Picking a crystal by maximum zone-centre phonon frequency without LO shift among crystals that contain tin

Here's a search through 9 crystals that contain tin for a maximum zone-centre phonon frequency without LO shift of 122 cm⁻¹ (tolerance 20 cm⁻¹). Each maximum zone-centre phonon frequency without LO shift is a SevenNet-l3i5 calculation in SevenNet 0.13.0, done one candidate at a time. Earlier calculations give the following mean nearest-neighbour distance for the candidates:

| candidate | structure | mean nearest-neighbour distance (Å) |
|---|---|---|
| HfSiGeSnO8 | Imm2 | 1.880 |
| LiAlSn2O6 | R3 | 1.988 |
| MgZrRuSn | F-43m | 2.924 |
| Pd3PtGe2Sn2 | Pm | 2.616 |
| ZnSnTe2 | R-3m | 2.988 |
| Ba3HfSn2O9 | Cmmm | 2.262 |
| NiSnO3 | R3c | 2.055 |
| In2SnTe | I-42d | 2.890 |
| SrTi2SnO6 | P4/mmm | 2.136 |

Among crystals that contain tin, the earlier data show mean nearest-neighbour distance and maximum zone-centre phonon frequency without LO shift mostly moving in opposite directions: a larger mean nearest-neighbour distance usually means a lower maximum zone-centre phonon frequency without LO shift. The choice of candidates follows that. Starting with Ba3HfSn2O9, the calculated maximum zone-centre phonon frequency without LO shift is 724 cm⁻¹. Too high. Moving to a larger mean nearest-neighbour distance, the next candidate is ZnSnTe2 (2.988 Å), which gives 111 cm⁻¹. This crystal fits 122 cm⁻¹, which means the search is over after two runs.